Tuning the in-plane stress of ZrTiPb2O6 (I4/m) through the biaxial strain in the (001) plane

The aim is to find the biaxial strain in the (001) plane that brings the in-plane stress of ZrTiPb2O6 (I4/m) to -2.14 GPa within 0.50 GPa. We calculate this with PBEsol in VASP 6.6.1. We compute this quantity only at -1.6, -0.8, +0.8 and +1.6 %.

We start at -1.6 % and obtain -4.77 GPa. So far the value is too low. The known trend that more stretching needs more tensile stress points toward -0.8 %, and the run there produces -2.34 GPa. This result lies within the tolerance, and the search ends.